Finding the biaxial strain in the (001) plane that gives CaZr3Pb2O9 (P4mm) a chosen minimum direct gap

Question: at which biaxial strain in the (001) plane does the minimum direct gap of CaZr3Pb2O9 (P4mm) reach 3.18 eV, within 0.01 eV? Calculations with PBEsol in Quantum ESPRESSO answer it. Runs are possible only at the following settings: -1.5, -1, -0.5 and 0 %.

First run: 0 %, giving 3.11 eV. An extreme setting was tried first, and its value is too low. The search therefore moves to the remaining side, starting with -1 %, which yields 3.21 eV. A linear estimate from the last two runs gives about -0.70 %. The next run uses the nearest setting, -0.5 %, and gives 3.18 eV. The target 3.18 eV is met within the tolerance, and the search ends.

In order, the runs were as follows.

| strain (%) | minimum direct gap (eV) |
|---|---|
| 0 | 3.11 |
| -1 | 3.21 |
| -0.5 | 3.18 |